This section asks one question. What strain along [001] under uniaxial stress gives CdS (zinc blende) a uniaxial stress of -0.7 GPa, within 0.1 GPa? Runs with PET-OMAD-S in UPET 0.3.1 settle it. The available settings are -3, -1.5, +1.5 and +3 %. No others can be used.

The search begins at -1.5 %, with a result of -0.4 GPa. The value so far is too high. It is known that more stretching needs more tensile stress. The next run therefore used -3 % and gave -0.7 GPa. This meets the target of -0.7 GPa within the tolerance. The search ends after two runs.